Runs with MACE-MPA-0 in MACE 0.3.16 are used to pin down the pressure at which the lattice parameter c of AlAgSe2 (I-42d) equals 10.865 Å, to within 0.010 Å. Worth bearing in mind that runs are limited to 0, 0.5, 1, 1.5 and 2 GPa.

At 0 GPa the calculation returns 10.925 Å.
Because pressure usually shortens the lattice parameters, and the current value is too high, 0.5 GPa is the setting to try next. It gives 10.867 Å.
This meets the target of 10.865 Å to within the tolerance, and the search ends.